Finding the shear strain between [1-100] and [11-20] that gives BP (wurtzite) a chosen mean nearest-neighbour distance

The task is to find the shear strain between [1-100] and [11-20] at which BP (wurtzite) has a mean nearest-neighbour distance of 1.925 Å, give or take 0.001 Å. We use PBEsol in VASP and try one setting after another. Only 0, +2.25, +4.5 and +6.75 % are available as settings for the runs, and any answer must be chosen from among them.

A first run at +2.25 % gives us 1.943 Å.

So far the result is too high. With only one point we do not know which way the setting should move, so a second run at +4.5 % follows, giving 1.934 Å.

Using a straight line through the last two points, we estimate that the target lies at about +6.7 %. The run at +6.75 %, the nearest available setting, yields 1.925 Å.

That result is close enough to the target, 1.925 Å, and the search ends after three runs.